I looked for the share of Lu replaced by In at which LuAlO3 (R3c) has a lattice parameter a of 5.185 Å, allowing 0.003 Å either way, using PBEsol in VASP. The calculations can only be carried out at 25, 50, 75 and 100 %, so the answer is limited to these settings.

The first run, at 75 %, gave 5.169 Å. Since the value was too low and the direction was not yet known, I made a second run at 100 %, obtaining 5.150 Å.

The last two runs, joined by a straight line, suggest about 54 %. At 50 %, the nearest setting available, the result was 5.186 Å. As this is within the tolerance, no further runs were needed. The search took three runs in total.